Using PBEsol in GPAW 26.7.0, I calculate the net spin moment per atom of 9 single layers that contain chlorine one at a time until one reaches 0.474 μB within 0.040 μB. The table gives the mean nearest-neighbour distance of each candidate, taken from earlier calculations.

```
candidate  mean nearest-neighbour distance (Å)
IrRuCl6                                 2.3344
NiICl                                   2.5021
CrCoCl6                                 2.2410
Cr2BrCl5                                2.3435
MnCl2                                   2.5151
MnNi2Cl6                                2.3779
FeNi2Cl6                                2.3703
CoNi2Cl6                                2.3623
FeCl2                                   2.4291
```

I choose the next candidate using a trend seen earlier for single layers that contain chlorine: where the mean nearest-neighbour distance is larger, the net spin moment per atom is mostly larger as well.

My first run is for IrRuCl6, and the result is 0.125 μB. The result is below the target. Next is MnNi2Cl6, with a larger mean nearest-neighbour distance of 2.3779 Å, which gives 1.000 μB. Drawing a straight line through the last two points, I expect the target near a mean nearest-neighbour distance of 2.3518 Å. I take Cr2BrCl5, at 2.3435 Å the nearest one left, and get 0.750 μB. I did not find a suitable crystal. Based on the results and the guiding rule, the target of 0.474 μB calls for a mean nearest-neighbour distance between 2.3344 Å and 2.3435 Å, and the candidates not yet computed all lie outside that range. Over three runs, the closest result was for Cr2BrCl5, with 0.750 μB.